## Search of crystals of space group P-3m1 for a target elastic constant C12

Which of 10 crystals of space group P-3m1 has an elastic constant C12 of 103 GPa within 4 GPa? Candidates are calculated one at a time with MACE-MPA-0+D3(BJ) in MACE. Known formation energies of the candidates, from earlier calculations, are as follows.

\begin{tabular}{lr}
\hline
candidate & formation energy (eV/atom) \\
\hline
TiSn4S10 & -0.7002 \\
In2CdSnO6 & -1.5582 \\
GaInTeSe & -0.3778 \\
Bi4P2Se3 & -0.1937 \\
Sc2GaInS6 & -1.1510 \\
Bi4Sb2Se3 & -0.1960 \\
Hf2Se3S & -1.4584 \\
YScAl2O6 & -3.4573 \\
In2SeS & -0.5501 \\
Bi4As2Se3 & -0.2277 \\
\hline
\end{tabular}

The choice of candidate follows a trend seen in earlier results for crystals of space group P-3m1. There, a higher formation energy mostly comes with a lower elastic constant C12.

YScAl2O6 is calculated first. Its elastic constant C12 is 131 GPa.

To bring the value down, a crystal with a higher formation energy is taken: In2CdSnO6, at −1.5582 eV/atom. Its result is 124 GPa.

Since the value exceeds the target, Sc2GaInS6 is chosen next for its higher formation energy of −1.1510 eV/atom. Result: 106 GPa.

The target of 103 GPa is met by this crystal, and the search stops here.